The aim here is to find which of 11 sheets that contain tin has an ionisation energy of 6.85 eV within 0.10 eV, calculating the ionisation energy with LDA in CP2K for one candidate at a time.

For each candidate, the band gap is already known from previous calculations and is shown below.

| candidate | form | band gap (eV) |
|---|---|---|
| GeSnPI | single layer | 1.02 |
| Sn2BiSb3Te8 | 2 layers | 0.35 |
| GeSnSe2S2 | single layer | 0.22 |
| TiSn4S10 | single layer | 0.52 |
| MgSnO2 | single layer | 1.97 |
| SnO2 | single layer | 2.76 |
| TiSn2S6 | 2 layers | 0.38 |
| SnS2 | turned 180°, S over Sn | 1.28 |
| GeSn3Se8 | single layer | 0.40 |
| SnF4 | single layer | 4.11 |
| Sn3Se2S4 | single layer | 1.21 |

For sheets that contain tin, previous results indicate that the ionisation energy is mostly higher when the band gap is larger, and the search made use of this. For SnO2, the first candidate, the calculated ionisation energy is 8.98 eV. Being too high, the result leads to SnS2, a candidate with a smaller band gap of 1.28 eV. Its calculation gives 6.82 eV. The value is close enough to 6.85 eV to identify this crystal as the one sought, after two runs.